## Target effective electron mass among crystals of four elements

Task: find which of 13 crystals of four elements has an effective electron mass of 0.58 mₑ, within 0.02 mₑ. The effective electron mass is calculated for one candidate at a time with PBEsol in ABINIT. From earlier calculations, the candidates have the following values of band gap:

| candidate | structure | band gap (eV) |
|---|---|---|
| Li2VSbO6 | R-3 | 1.7 |
| Li2WGeO6 | P4/m | 1.7 |
| Zn3Cd4Te6Se | Cm | 0.7 |
| Y2AlGaO6 | R3 | 5.0 |
| Li2HClO | Pnma | 5.2 |
| CsRbHfF6 | P3m1 | 7.3 |
| Al2InP2N | Imm2 | 0.8 |
| RbMgBO3 | P6_3/mmc | 4.1 |
| Li2ScInO4 | P-3m1 | 2.4 |
| NaLiSi4N6 | Cm | 4.5 |
| NaCuH2Se2 | C2 | 1.9 |
| Lu2AsPO8 | I-4m2 | 4.2 |
| AlGaIn3P5 | Imm2 | 1.1 |

For crystals of four elements, the effective electron mass is mostly larger where the band gap is larger, according to earlier results. The next candidate is chosen on this basis. First, Zn3Cd4Te6Se is calculated. Its effective electron mass is 0.06 mₑ. To raise the result, NaLiSi4N6 is tried, with a larger band gap of 4.5 eV. It gives 0.47 mₑ. Linear estimate: band gap of about 5.5 eV. Nearest remaining candidate: Li2HClO (5.2 eV), giving 0.57 mₑ. This crystal is the one sought, and the search ends.